Screening crystals that contain carbon by minimum direct gap

One at a time, 12 crystals that contain carbon are calculated with SCAN in VASP until one has a minimum direct gap of 0.8 eV, within 0.2 eV. Each candidate's mean atomic mass is known beforehand. The values are as follows.

| candidate | structure | mean atomic mass (u) |
|---|---|---|
| GeC3 | P-4m2 | 27 |
| NaCNO | R3m | 16 |
| KCdCClO3 | P-6m2 | 35 |
| Si3GeSnC3 | C2 | 39 |
| ZrSiC2 | P3m1 | 36 |
| SiC3 | P-4m2 | 16 |
| NaPCO | R3m | 20 |
| MgCO3 | R-3c | 17 |
| SnC3 | P-4m2 | 39 |
| KCdHCO3 | P-6m2 | 30 |
| LiC | Immm | 9 |
| ZrSi4C5 | P3m1 | 26 |

In earlier results for crystals that contain carbon, the minimum direct gap was mostly smaller where the mean atomic mass was higher. This rule, limited to crystals that contain carbon, informs the selection.

1. LiC is calculated first and gives 4.0 eV.
2. Since the value is too high, GeC3 is chosen for its higher mean atomic mass of 27 u. Its result is 1.8 eV.
3. Linear estimate from the last two results: a mean atomic mass of about 35 u. The closest remaining candidate is KCdCClO3, at 35 u. It gives 2.1 eV.
4. The result for KCdCClO3 moved away from the target, against the rule of thumb. So mean atomic mass is not all that counts. The search continues. Since the value is too high, SnC3 is chosen for its higher mean atomic mass of 39 u. Its result is 0.9 eV.

Having found the crystal that meets the target, the search stops after four runs.